The task is to find the strain along [010] under uniaxial stress that brings the volume per atom of TaNbP2 (Pmm2) to 15.595 Å³, within 0.010 Å³, using MACE-MPA-0 in MACE. Here the choice is fixed in advance: a run is possible at -2, -1, 0, +1 and +2 % and at no other setting.

First we try 0 %, which gives 15.500 Å³. Here is the reasoning. The value is too low, and stretching a crystal usually gives it more volume. Following that, we pick +2 % and get 15.635 Å³. Drawing a straight line through these two points, the target falls at roughly +1.4 %. We go to +1 %, the closest setting we can use, and get 15.566 Å³. Neither +1 % nor +2 % gets within the tolerance, even though 15.595 Å³ lies between their results and they are neighbouring settings. So no setting fits. +1 % is the nearer one at 15.566 Å³, and a straight-line estimate gives about +1.4 %.

Now lining up the runs in the order they were made gives the following table.

```
strain (%)  volume per atom (Å³)
0                         15.500
2                         15.635
1                         15.566
```